## Which of the crystals that contain indium has the wanted band gap

Which of 15 crystals that contain indium comes to a band gap of 1.22 eV, give or take 0.05 eV? To find out, LDA calculations in GPAW are run for one candidate at a time. Atomic positions and cells were taken from a prior relaxation with PBEsol.

What is known beforehand is the mean atomic mass of each candidate, as given below.

```
candidate    structure  mean atomic mass (u)
AlInO3            R-3c                 37.96
Al2InSb2As        Imm2                 81.20
Ga2In3N5            Cm                 55.39
GaIn3P4          I-43m                 67.26
InBPN              R3m                 42.65
In4GeO8           C2/m                 50.76
Al3InSe4         Pm-3m                 63.96
Al2In2AsP3        Fmm2                 56.43
In6S7           P2_1/m                 70.26
AlGa2InAsP3         Pm                 56.14
Ga2InN3         P2_1/m                 49.38
YScAlInN4         Pmm2                 41.46
Al2In3N5            Cm                 46.85
LiInTe2           P3m1                 94.24
GaIn2As3          P3m1                 87.35
```

Earlier results for crystals that contain indium point to a tendency for the band gap to be smaller when the mean atomic mass is higher, and the search makes use of this. First to be calculated is GaIn2As3, which comes out at 0.00 eV. The value is too low, which points to a lower mean atomic mass. The next choice, Ga2In3N5 at 55.39 u, yields 0.19 eV. Since the result lies below the target, the next candidate should have a lower mean atomic mass. The crystal AlInO3, with 37.96 u, gives 2.09 eV. A straight line through the last two results puts the target at a mean atomic mass of about 45.94 u. Of the candidates left, Al2In3N5 comes nearest, at 46.85 u, and gives 0.74 eV. The last two results, taken on a straight line, point to a mean atomic mass of about 43.69 u, so InBPN is chosen, whose mean atomic mass of 42.65 u is closest among those left. It gives 0.00 eV. With InBPN the value went the wrong way, despite what the mean atomic mass suggested, so more than the mean atomic mass is at work here. Further candidates follow. As the result is too low, the search moves to a lower mean atomic mass and takes YScAlInN4 (41.46 u), which comes out at 1.17 eV. The result lies within the allowed deviation from the target, and this crystal ends the search.